# Search among films that contain scandium for a target band gap

The aim is to find, among 8 films that contain scandium, one with a band gap of 0.58 eV, within 0.10 eV. Candidates are calculated one after the other with PBEsol in CP2K. Known values of the mean nearest-neighbour distance, from previous calculations, for all candidates:

| candidate | crystal structure | film | mean nearest-neighbour distance (Å) |
|---|---|---|---|
| Lu3Sc2Se5(110) | – | 10 Å, Sc at the surface | 2.6824 |
| YScAs2(110) | P4/mmm | 8.4 Å | 2.7565 |
| LiScO2(001) | P4_12_12 | 4.9 Å | 1.9024 |
| YSc4N5(110) | C2/m | 9.1 Å | 2.0917 |
| YScC(11-20) | – | 7 Å, Sc at the surface | 2.1946 |
| LuScO3(001) | C2/m | 5.9 Å | 2.0906 |
| Sc5AlN6(10-10) | P31m | 5.4 Å | 2.0166 |
| Sc2GeTe4(100) | I-4m2 | 5.9 Å | 2.7774 |

The search is guided by earlier results for films that contain scandium, in which a larger mean nearest-neighbour distance mostly came with a smaller band gap. Run 1: Sc5AlN6(10-10), with a band gap of 1.07 eV. The result exceeds the target. Next comes YSc4N5(110), whose mean nearest-neighbour distance is larger at 2.0917 Å. Result: 0.54 eV. The crystal meets the criterion, so no further candidate is needed. Total: two runs.